We want to find the strain along [11-20] under uniaxial stress at which GaS (P6_3/mmc) has a minimum direct gap of 2.221 eV, allowing 0.020 eV either way. Each run is a calculation with r2SCAN+D3(BJ) in the unnamed code. Runs are available at 0, +1, +2 and +3 % and at no other settings.

A first calculation at +3 % yields 1.909 eV. The value from the first run, made at the end of the range, is too low. The remaining settings all lie on one side, so +2 % comes next. It yields 2.015 eV. Drawing a straight line through the last two results, we expect the target near +0.1 %. We run at 0 %, the closest setting we can use, and get 2.223 eV. This lies within the tolerance, so we are done.